Searching among crystals of two elements for a wanted minimum direct gap

My aim was to find a crystal among 13 crystals of two elements with a minimum direct gap of 5.44 eV, allowing a deviation of 0.20 eV. Each candidate was calculated separately with WC in ABINIT 10.8.3. The atomic positions and cell shapes come from a relaxation that I had done before with LDA. Since the mean atomic mass was already available for all candidates, I collected it in this table.

| candidate | mean atomic mass (u) |
|---|---|
| AlN (NiAs type) | 20 |
| ZrO2 (fluorite) | 41 |
| HfO2 (rutile) | 70 |
| AlN (Pa-3) | 20 |
| ZrO2 (I4_1/amd) | 41 |
| AlN (zinc blende) | 20 |
| GaP (wurtzite) | 50 |
| SiO2 (P3_121) | 20 |
| GaP (zinc blende) | 50 |
| SiO2 (rutile) | 20 |
| AlN (wurtzite) | 20 |
| SnO2 (rutile) | 50 |
| GaP (R-3m) | 50 |

For crystals of two elements, earlier results suggest that the minimum direct gap is mostly smaller when the mean atomic mass is higher. I used this rule to pick candidates.

My first calculation was for SnO2, with a result of 1.12 eV. This was too low, so I chose a crystal with a lower mean atomic mass next: AlN (NiAs type), whose mean atomic mass is 20 u. It gave 5.40 eV. So this is the crystal I was searching for, and I stopped at this point.